Crystals that contain calcium screened for a prescribed band gap

From a set of 12 crystals that contain calcium, a crystal with a band gap of 0.89 eV, allowing a deviation of 0.20 eV, is to be found. Each candidate is calculated individually in SIESTA 5.4.2 at the PBE level. For each candidate, the formation energy obtained in earlier calculations is shown below.

```
candidate,structure,formation energy (eV/atom)
CaHfAl2O6,R32,-3.195
CaZrSi2,Amm2,-0.614
CaMg9Co2,P6/mmm,0.120
SrCaCr2Bi4,P4mm,-0.234
Ca2AsF,R-3m,-2.065
BaCa2F6,P-3m1,-4.059
SrCaAl7Ge,P4mm,-0.255
Ca3MgO4,Pm-3m,-2.924
CaCd2PbO4,P4/mmm,-1.321
CaMgCl4,P4/mmm,-2.123
SrCa3O4,R-3m,-3.089
Ca8ZnCdO10,R-3m,-2.797
```

Among crystals that contain calcium, earlier results show that the band gap is mostly smaller where the formation energy is higher. The candidates are chosen with this in mind. The first candidate is SrCaCr2Bi4, for which a band gap of 0.00 eV is obtained. A lower formation energy is sought in the next candidate because the last result lies below the target. This leads to CaZrSi2, with -0.614 eV/atom, which gives 0.00 eV. This result is below the target, so a crystal with a lower formation energy is taken next: CaCd2PbO4, whose formation energy is -1.321 eV/atom. It gives 0.00 eV. The last result falls short of the target. A candidate with a lower formation energy is therefore calculated: Ca2AsF (-2.065 eV/atom), which yields 0.84 eV. With this result inside the tolerance, the crystal is identified as the one sought, after four runs.